The goal is the share of C replaced by Si that brings the lattice parameter a of C (diamond) to 4.957 Å, within 0.100 Å. We calculate with PET-OMat-S in UPET. For this question, the data set offers runs at 0, 37.5, 62.5, 87.5 and 100 % and nowhere else.

We start at 37.5 % and obtain 4.202 Å. That is too low, and one run does not show which way to go, so a second run follows at 0 %. It gives 3.574 Å. A straight line through the last two runs reaches the target at about 83 %. The nearest available setting is 87.5 %, which gives 5.195 Å. Runs at 37.5 % and 87.5 % lie on either side of the target. The next run, at 62.5 % between them, returns 4.667 Å. No setting meets the target. The results at 62.5 % and 87.5 %, two neighbouring settings, bracket 4.957 Å, but neither lies within the tolerance. The closest is 87.5 %, with 5.195 Å, and a straight line between the two results reaches the target at about 76 %.